### A shear modulus target and a screen of crystals of space group R3m

Among 13 crystals of space group R3m, which one reaches a shear modulus of 38.77 GPa, within 3.00 GPa? Candidates are calculated one by one with SevenNet-l3i5 in SevenNet.

Earlier calculations give the volume per atom of every candidate, listed below.

```
candidate    volume per atom (Å³)
Ga3In2N5                   13.457
GaCdBiTe                   34.988
Al2TeC                     18.530
Be2Cd3Te5                  30.956
ZrSnO3                     15.337
Ge4SeS7                    20.520
TiWN                       11.946
Zn2AlInP2S2                22.077
Ta5AlSiC3                  13.650
AlBN2                       8.382
Al4Sb2AsP                  26.034
Al3In2As3P2                24.711
RuBiO3                     13.614
```

Earlier results for crystals of space group R3m show that those with a larger volume per atom mostly have a lower shear modulus, which helps guide the choice.

For Ta5AlSiC3, the first candidate, the calculation gives 81.74 GPa. With the last result too high, Al3In2As3P2 follows (volume per atom 24.711 Å³, which is larger), and it gives 31.67 GPa. From a linear estimate, the target should be near a volume per atom of 23.143 Å³. Among the remaining crystals, Zn2AlInP2S2 (22.077 Å³) is closest and gives 27.94 GPa. Here Zn2AlInP2S2 breaks the rule of thumb, moving away from the target, so more than volume per atom matters. Since the result is below the target, I picked Al2TeC, with a smaller volume per atom of 18.530 Å³, and got 27.08 GPa. That moved away from the target for Al2TeC, so the rule based on volume per atom clearly has limits. Since the result is below the target, I picked ZrSnO3, with a smaller volume per atom of 15.337 Å³, and got 40.10 GPa. It falls within the tolerance, so the crystal has been found.